Target: a maximum zone-centre phonon frequency without LO shift of 641.0 cm⁻¹, within 20.0 cm⁻¹, among 13 crystals of space group Pmm2. Calculations run one candidate at a time, with PBE in VASP.

From earlier calculations, volume per atom for each candidate is as follows.

| candidate | volume per atom (Å³) |
|---|---|
| Ca2ScTaO6 | 13.54 |
| Ni4BiAs3 | 15.94 |
| ZrAl2Sn | 20.22 |
| Sr2ScTaO6 | 13.68 |
| MgHf2Nb | 21.05 |
| VWC2 | 9.96 |
| SnPbSe2 | 29.27 |
| Ca2ZrTiO6 | 13.76 |
| LiInTeO | 22.04 |
| SrHgPCl | 29.45 |
| TaVN2 | 9.88 |
| BaPbAsI | 51.49 |
| AlGaIn2Sb4 | 33.24 |

In crystals of space group Pmm2, volume per atom is a useful guide, since earlier results mostly pair a larger volume per atom with a lower maximum zone-centre phonon frequency without LO shift.

1. MgHf2Nb is calculated first and gives 258.7 cm⁻¹.
2. To raise the result, the next crystal has a smaller volume per atom: TaVN2, at 9.88 Å³. Its calculation gives 627.5 cm⁻¹.

The search ends here, with this crystal as the answer.